The aim is to find the biaxial strain in the (100) plane at which W3MoO12 (P4) has a density of 6.848 g/cm³ (tolerance 0.020 g/cm³). Calculations were run with PBEsol in VASP 6.6.1. The available settings are limited to -3.6, -2.4, -1.2 and 0 %.

Starting at 0 %, the value obtained is 6.443 g/cm³. It is known that stretching a crystal usually lowers its density. As the value at this point was too low, -1.2 % was chosen next and returned 6.575 g/cm³.

On a straight-line estimate the target falls at about -3.7 %, so the next run is at the nearest setting, -3.6 %. It gives 6.839 g/cm³. The value is accepted, being within the tolerance, and the search ends.

The following table sets out each of these runs in turn, from first to last.

```
strain (%),density (g/cm³)
0,6.443
-1.2,6.575
-3.6,6.839
```